# A crystal with a set substitution energy, sought among indium-doped crystals that contain carbon

The task is to find, among 17 indium-doped crystals that contain carbon, a crystal whose substitution energy is 4.26 eV, with a tolerance of 0.10 eV. Each candidate is calculated in turn using PET-MAD-S 1.6 in UPET 0.3.1.

Earlier calculations give the distance to the site's neighbours for every candidate, as set out in the following table.

| candidate | crystal structure | defect | mean distance to neighbours (Å) |
|---|---|---|---|
| SiGe2C3 | Cm | In-doped, cell of 36 atoms | 2.21 |
| SnC | P6_3mc | In-doped, cell of 32 atoms | 2.23 |
| SiSnC | P3m1 | In-doped, cell of 24 atoms | 2.27 |
| Ti3AlC | Pm-3m | In-doped, cell of 35 atoms | 3.01 |
| Si4Ge3C | P-43m | In-doped, cell of 32 atoms | 2.30 |
| Si2GeC | Pmm2 | In-doped, cell of 32 atoms | 2.26 |
| Nb2MoCN2 | P-6m2 | In-doped, cell of 24 atoms | 2.29 |
| Si4GeC3 | Amm2 | In-doped, cell of 32 atoms | 2.28 |
| Si3Ge3SnC | Pmm2 | In-doped, cell of 32 atoms | 2.60 |
| Hf2SnC | P6_3/mmc | In-doped, cell of 32 atoms | 3.21 |
| TaSiC2 | P3m1 | In-doped, cell of 48 atoms | 2.17 |
| SiC | P6_3mc | In-doped, cell of 48 atoms | 2.11 |
| Ge5C | I-4m2 | In-doped, cell of 30 atoms | 2.63 |
| VSiC2 | P3m1 | In-doped, cell of 32 atoms | 2.14 |
| SiGe2C | P-4m2 | In-doped, cell of 32 atoms | 2.52 |
| NbSiC2 | R3m | In-doped, cell of 28 atoms | 2.23 |
| SiSnC2 | R3m | In-doped, cell of 28 atoms | 2.26 |

Earlier results for indium-doped crystals that contain carbon show that those with a larger distance to the site's neighbours mostly have a lower substitution energy. This guides the choice of the next candidate. The search begins with In-doped SiGe2C, for which the calculation gives 1.25 eV. Since the value falls short of the target, the next candidate should have a smaller distance to the site's neighbours. This is In-doped SiC, at 2.11 Å, which yields 4.22 eV. The result fits the target, so this is the crystal in question. In all, two runs were made.